## Finding the biaxial strain in the (001) plane at which ZrN (rock salt) reaches a wanted density

At which biaxial strain in the (001) plane does the density of ZrN (rock salt) reach 7.081 g/cm³, within 0.020 g/cm³? We answer this with PBE calculations in VASP. Runs can be performed at 0, +1.2, +2.4 and +3.6 %, but not at any intermediate setting.

We start at 0 %, which gives 7.199 g/cm³. The value we have is too high, and stretching a crystal usually lowers its density. This places the next run at +2.4 %, which returns 6.939 g/cm³. The last two runs suggest, on a straight line, a setting of about +1.1 %. We use +1.2 % and get 7.067 g/cm³. This matches the target of 7.081 g/cm³ within the tolerance, so the search ends.